I wanted to know at which pressure the band gap of MgZnGeSnO6 (R3) would come to 2.49 eV, within 0.01 eV. This was worked out with PBEsol calculations in VASP. The only settings at which runs could be carried out were 0, 2, 4 and 6 GPa.

The first setting tried was 0 GPa, and the result was 2.31 eV. With the first result too low at the outermost setting, only one direction was left to search. I then ran 2 GPa, and it gave 2.37 eV. A linear estimate based on the last two runs gave about 6.0 GPa. The run at the nearest available setting, 6 GPa, gave 2.49 eV. This result was close enough to the target of 2.49 eV, and the search was stopped after three runs.